This entry records a search for the share of Zr replaced by Hf at which ZrN (rock salt) has a volume per atom of 11.67 Å³, to within 0.02 Å³. All runs use PET-OMAD-S in UPET 0.3.1. It should be recorded that runs were possible at 0, 25, 50, 75 and 100 % and at no other settings.

A first calculation was made at 50 %. It gave 11.56 Å³. The value falls short of the target, and one run alone does not indicate the direction. A second run at 25 % gave 11.67 Å³. This result falls within the accepted tolerance around the target of 11.67 Å³. No further setting was tested.